**Finding the biaxial strain in the (0001) plane that gives AlN (wurtzite) a chosen mean nearest-neighbour distance**

Calculations with PBE in SIESTA 5.4.2 are used to find the biaxial strain in the (0001) plane at which the mean nearest-neighbour distance of AlN (wurtzite) comes to 1.900 Å, within 0.001 Å. Runs are possible at -0.5, 0, +0.5 and +1 %, and not at any setting in between.

The result of the first run, at +1 %, is 1.917 Å.
Here the value is too high, and stretching a crystal usually moves its atoms apart. This points to +0.5 % as the next setting, which yields 1.911 Å.
A straight line through the last two runs reaches the target at about −0.42 %. The nearest available setting is −0.5 %, which gives 1.899 Å.
The target, 1.900 Å, is reached within the tolerance, so the search ends.

For reference, all of these runs are collected in the following table in the order they were carried out.

\begin{tabular}{lr}
\hline
strain (\%) & mean nearest-neighbour distance (Å) \\
\hline
1 & 1.917 \\
0.5 & 1.911 \\
-0.5 & 1.899 \\
\hline
\end{tabular}